Pressure as a handle on the density of Lu2Ge2O5 (P-3m1)

At which pressure does the density of Lu2Ge2O5 (P-3m1) come to 7.68 g/cm³, within 0.07 g/cm³? Calculations with PBE in VASP answer this. You may choose from 0, 3, 6, 9 and 12 GPa, and no other settings are possible.

The search begins at 0 GPa, which gives 6.89 g/cm³. So far the result is too low, and it is known that pressure raises the density. The search therefore continues with 6 GPa and obtains 7.92 g/cm³. Between 0 GPa and 6 GPa the target must be crossed, so we run at 3 GPa and obtain 7.64 g/cm³. This meets the target: at 3 GPa the value is 7.64 g/cm³, close enough to 7.68 g/cm³, after three runs in total.